Screening crystals of space group Pm-3m that contain carbon for a target longitudinal speed of sound

The search covers 10 crystals of space group Pm-3m that contain carbon, and ends when a candidate with a longitudinal speed of sound of 6.6 km/s, within 0.1 km/s, is found. Each PBEsol calculation is done in Quantum ESPRESSO. For each candidate, the mean atomic mass is known in advance:

```
candidate  mean atomic mass (u)
Ti3AlC                    36.52
Sc3AlC                    34.77
La3TlC                   126.62
Ti3InC                    54.09
Sc3InC                    52.34
HfTi3CN3                  47.02
Sc3TlC                    70.25
Sc3GaC                    43.32
Hf3MoC4                   84.93
Hf4C3N                    95.50
```

In earlier results for crystals of space group Pm-3m that contain carbon, those with a higher mean atomic mass have mostly had a lower longitudinal speed of sound. This trend, which holds for crystals of space group Pm-3m that contain carbon, is used to guide the choice.

The first calculation, for Ti3InC, gives a longitudinal speed of sound of 7.0 km/s. Too high, so Hf3MoC4 is chosen next for its higher mean atomic mass of 84.93 u. Its result is 6.7 km/s. With this result the crystal sought has been found, and the search ends.